### Tuning the shortest interatomic distance of Ag2O (Pn-3m) through the isotropic strain

To find out at which isotropic strain the shortest interatomic distance of Ag2O (Pn-3m) equals 2.121 Å to within 0.003 Å, a series of PBE calculations was run in the unnamed plane-wave code. Only the settings 0, +0.6, +1.2, +1.8, +2.4 and +3 % were available for the runs.

Starting at 0 %, the calculation returns 2.084 Å.
It is known that stretching the lattice lengthens the bonds. As the current value was too low, this pointed towards +1.8 %, and that run returned 2.121 Å.
This value is sufficiently close to the target, and so no further runs were needed.